This search looks for the biaxial strain in the (010) plane at which the volume per atom of W3MoSi7Ge (Pm) comes to 12.92 Å³, within 0.03 Å³. Each run uses PBEsol in GPAW 26.7.0. Only the values -3, -2, -1 and 0 % can be sampled in the calculations.

At 0 %, the first run gives 13.58 Å³. The last value was too high. It is known that stretching a crystal usually gives it more volume. This points to -2 % as the next setting. The run gave 13.14 Å³.

The last two runs, joined by a straight line, point to about -3.0 %. At -3 %, the nearest available setting, the result is 12.92 Å³. This meets the target of 12.92 Å³ within the tolerance. The search ends.